# Reaching a target mean nearest-neighbour distance in Sr2SnO4 (I4/mmm) by adjusting the biaxial strain in the (100) plane

The question is at which biaxial strain in the (100) plane the mean nearest-neighbour distance of Sr2SnO4 (I4/mmm) reaches 2.103 Å, within 0.003 Å. Calculations with PET-OMAD-S in UPET are used to answer it. Runs can be carried out at -2, -1, 0, +1 and +2 %, and at no other setting.

At -1 %, the first calculation gives 2.120 Å. Because stretching a crystal usually moves its atoms apart, the search can respond to a value that is too high in a definite way. It continues with -2 %. That run gives 2.104 Å. This result is within the tolerance. No further run is needed.